## Workflow record: minimum optical phonon frequency of Ru (hcp) controlled by pressure

The aim was to find the pressure at which the minimum optical phonon frequency of Ru (hcp) reached 147.2 cm⁻¹, within 0.6 cm⁻¹. Calculations with EAM in LAMMPS 22 Jul 2025 were used to answer this. The set of settings at which runs could be made was restricted to 0, 2, 4, 6 and 8 GPa.

Starting at 0 GPa, the calculated value was 159.5 cm⁻¹. A value that was too high came from the first run, which had used the setting at the end of the range. The search therefore continued with 4 GPa on the only side left, and this run gave 151.6 cm⁻¹.

A linear estimate from the last two runs put the target at about 6.2 GPa, so the next run was made at the nearest available setting, 6 GPa. It gave 149.1 cm⁻¹. Following a straight line through the last two points, the target was expected at about 7.5 GPa. The next run, at 8 GPa, gave 146.9 cm⁻¹. With the result within the tolerance around the target of 147.2 cm⁻¹, the search was complete after four runs.